How the band gap of Cd2SiGeP4 (I-4) depends on share of P replaced by As: status of the search

The question for Cd2SiGeP4 (I-4) is at which share of P replaced by As its band gap reaches 1.23 eV, within 0.04 eV. I am answering it with WC calculations in Quantum ESPRESSO 7.5. For the structures I used geometries previously relaxed with r2SCAN. Runs are possible only at 0, 25, 50 and 75 %, so the answer has to come from these settings.

My first calculation was at 50 %. The result is 0.63 eV. That is too low, but from one run I cannot yet say which way the setting should change. A second run at 25 % gives 0.92 eV.

I kept going in the same direction, to 0 %, since the last step was not large enough. This gave 1.21 eV. This result lies within the tolerance, and I ended the search at this point.